For NaLaZr2O6 (Imm2), the question was at which strain along [010] under uniaxial stress its mean nearest-neighbour distance would equal 2.143 Å, to within 0.001 Å. Runs with PBEsol in VASP were made to answer it. The calculations were restricted to the settings -1, 0, +1 and +2 %, and no other values were accessible.

A first run was made at 0 % and gave 2.140 Å. Because stretching a crystal usually moves its atoms apart, and the value obtained so far was too low, the appropriate next setting was +2 %. It gave 2.145 Å. A straight line through the last two runs reached the target at about +1.2 %. The nearest available setting was +1 %, which gave 2.143 Å. That value was close enough to 2.143 Å, and no further runs were made. In total the search took three runs.

For reference, the runs were gathered in the following table in chronological order.

| strain (%) | mean nearest-neighbour distance (Å) |
|---|---|
| 0 | 2.140 |
| 2 | 2.145 |
| 1 | 2.143 |